Finding the pressure at which LaLuRu6Si4 (P6/mmm) reaches a given lattice parameter c

The lattice parameter c of LaLuRu6Si4 (P6/mmm) should reach 7.2384 Å, within 0.0020 Å. The pressure needed for this is found from PBEsol calculations in VASP. Calculations are available only at the following settings: 0, 1.5, 3 and 4.5 GPa.

At 0 GPa, the first run yields 7.2507 Å. Because pressure usually shortens the lattice parameters and the value so far is too high, 1.5 GPa is the setting to try next. It gives 7.2377 Å. The value falls inside the tolerance around the target, 7.2384 Å, and the search ends.